Aim: find the share of Ta replaced by Nb at which TaSi2 (P6_222) has a formation energy of -0.506 eV/atom, within 0.004 eV/atom. Method: PBE, run in GPAW. Runs are possible only at 0, 33.3, 66.7 and 100 %.

A first run is made at 66.7 %. It gives -0.534 eV/atom. The value is below the target. With only one run the direction is unclear, so 0 % is tried next, giving -0.475 eV/atom. A straight line through the two latest points meets the target at roughly 35 %. Next is 33.3 %, the nearest available, giving -0.505 eV/atom. That is within the tolerance, so the search ends here.